Searching crystals of space group P6_3mc for a target maximum zone-centre phonon frequency without LO shift

Which of the 13 crystals of space group P6_3mc reaches a maximum zone-centre phonon frequency without LO shift of 656 cm⁻¹, within 20 cm⁻¹, follows from calculations with PET-MAD-S 1.6 in UPET 0.3.1, run for one candidate at a time. Earlier calculations give the bulk modulus of each candidate, as the following table lists.

| candidate | bulk modulus (GPa) |
|---|---|
| NaZnP | 40.6 |
| SiGe | 77.9 |
| Ti2TaSiC2 | 185.2 |
| TaSiC2 | 206.5 |
| ZnHgSe2 | 52.1 |
| WSiC2 | 240.3 |
| NaCdP | 31.8 |
| ZnTlGe | 42.5 |
| Hg2SeS | 49.7 |
| Ti2WSiC2 | 194.2 |
| BeAuSb | 70.3 |
| Ti2MoSiC2 | 186.8 |
| K6HgTe4 | 15.1 |

In earlier results for crystals of space group P6_3mc, the maximum zone-centre phonon frequency without LO shift is mostly higher when the bulk modulus is higher. The candidates are chosen with this in mind.

1. A calculation for K6HgTe4, the first candidate, gives a maximum zone-centre phonon frequency without LO shift of 145 cm⁻¹.
2. The value is too low, so Ti2WSiC2, with a higher bulk modulus of 194.2 GPa, comes next and gives 649 cm⁻¹.

This crystal is the one the search looks for, so the search stops here.